Among 12 crystals of space group C2/m that contain chlorine, I searched for one with a formation energy of −1.966 eV/atom, to within 0.040 eV/atom, calculating candidates one by one with PBE in GPAW 26.7.0. From earlier calculations I already have the mean nearest-neighbour distance for every candidate, listed below.

```
candidate    mean nearest-neighbour distance (Å)
Na3Ag2Cl5                                 2.8154
Na5I2Cl3                                  2.8983
MnH4Cl2O2                                 1.3902
Y2Cl3                                     2.7359
Bi4PClO4                                  2.3987
Li12IBr2Cl9                               2.5778
CsRbLi4Cl6                                2.5873
K5Br2Cl3                                  3.2084
LiAg3Cl4                                  2.7025
Li12I2BrCl9                               2.6163
Na3Li2Cl5                                 2.6745
Cs2BrCl                                   3.5824
```

For crystals of space group C2/m that contain chlorine, earlier results suggest that the formation energy is mostly lower when the mean nearest-neighbour distance is larger. I pick the next candidate with this in mind. For MnH4Cl2O2, the first candidate, I get −1.048 eV/atom. To bring the value down I go to a larger mean nearest-neighbour distance: Li12IBr2Cl9 at 2.5778 Å gives −1.750 eV/atom. The last two results define a straight line that reaches the target at a mean nearest-neighbour distance of about 2.9432 Å. Of the candidates not yet calculated, Na5I2Cl3 (2.8983 Å) is closest, and its result is −1.635 eV/atom. The result for Na5I2Cl3 moved away from the target, against the rule of thumb, so the mean nearest-neighbour distance is not all that counts. I continue the search. To bring the value down I go to a larger mean nearest-neighbour distance: K5Br2Cl3 at 3.2084 Å gives −1.936 eV/atom. The result is close enough to −1.966 eV/atom, which makes this the crystal I was after.